For YCrO3 (Pnma), the strain along [100] under uniaxial stress is varied until the effective hole mass equals 2.629 mₑ within 0.005 mₑ. All runs use r2SCAN in VASP. No settings other than -0.8, 0, +0.8 and +1.6 % are available for runs.

A first run at +0.8 % gives 2.664 mₑ. Too high. Since one run does not show which way to go, -0.8 % is tried next and gives 2.603 mₑ. A straight line through the last two runs reaches the target at about -0.12 %. The nearest available setting, 0 %, gives 2.632 mₑ. With this, the target of 2.629 mₑ is matched within the tolerance. The search ends here.